### Looking among crystals of space group Cm for one with a given effective electron mass

Here the task is to pick, out of 15 crystals of space group Cm, one whose effective electron mass is 0.271 mₑ, within 0.040 mₑ. Each candidate is run separately with LDA in GPAW.

Based on earlier calculations, the candidates have the following band gap:

| candidate | band gap (eV) |
|---|---|
| GaInS3 | 0.90 |
| Ta2O5 | 3.07 |
| In2IBr | 0.57 |
| Al3GaSbAs3 | 0.86 |
| Zn5CdTeSe3S2 | 0.61 |
| B4P3N | 0.37 |
| ZrHfIn4Si2O14 | 2.87 |
| ZnCd3TeSe2S | 0.51 |
| Mg2TiSn3O10 | 2.75 |
| Ti2SnPb3O9 | 2.14 |
| Al3Ga4As7 | 1.06 |
| WMoTe2S2 | 0.89 |
| GaAlSb2 | 0.31 |
| AlGa2In2As5 | 0.32 |
| Mg4TeSe3 | 1.93 |

The choice is guided by a trend seen in earlier results for crystals of space group Cm: a larger band gap mostly goes with a larger effective electron mass.

The first candidate is Mg2TiSn3O10, and its effective electron mass comes out as 0.458 mₑ. That is too high, so a crystal with a smaller band gap comes next: Ti2SnPb3O9, whose band gap is 2.14 eV. It gives 1.147 mₑ. That moved away from the target for Ti2SnPb3O9, so the rule based on band gap clearly has limits. Since the result is above the target, I picked Al3GaSbAs3, with a smaller band gap of 0.86 eV, and got 0.278 mₑ. Close enough: this is the crystal that was wanted.